Search among crystals that contain nitrogen for a target density

The search covers 9 crystals that contain nitrogen, with a target density of 5.468 g/cm³ and a tolerance of 0.200 g/cm³. Calculations are made with LDA in SIESTA, one candidate at a time.

Known values of the mean atomic mass for all candidates are as follows.

| candidate | mean atomic mass (u) |
|---|---|
| ScBN2 (P-3m1) | 21 |
| Al5InN6 (R32) | 28 |
| Y5AlN6 (P-6m2) | 46 |
| Li5AlTeN2 (P4/mmm) | 24 |
| AlB6PN6 (Fmm2) | 15 |
| ZrTaCN (R3m) | 75 |
| ZrMoN (P3m1) | 67 |
| Ti4VC2N3 (R3m) | 31 |
| ZrNb2CN2 (P3m1) | 53 |

For crystals that contain nitrogen, earlier calculations indicate that the density is mostly higher where the mean atomic mass is higher. Candidates are selected with this in mind.

ScBN2 is calculated first, giving 3.696 g/cm³.

Since the value is too low, Ti4VC2N3 is calculated next for its higher mean atomic mass of 31 u. The result is 5.580 g/cm³.

The crystal sought is thus identified after two runs.